Which pressure sets the volume per atom of HfGeO4 (I4_1/a) to a given value

Question: at what pressure does the volume per atom of HfGeO4 (I4_1/a) reach 9.58 Å³, within 0.04 Å³? I answered this with r2SCAN calculations in VASP. Only 0, 5, 10 and 20 GPa can be run, and nothing in between.

First run, at 0 GPa: 10.26 Å³.

The last value is too high, and pressure lowers the volume per atom. The next setting is therefore 10 GPa, with a result of 9.87 Å³.

A straight-line estimate through the last two runs gives about 17.4 GPa. Running the nearest setting, 20 GPa, yields 9.55 Å³.

That is within the tolerance of the target, so the search stops here after three runs.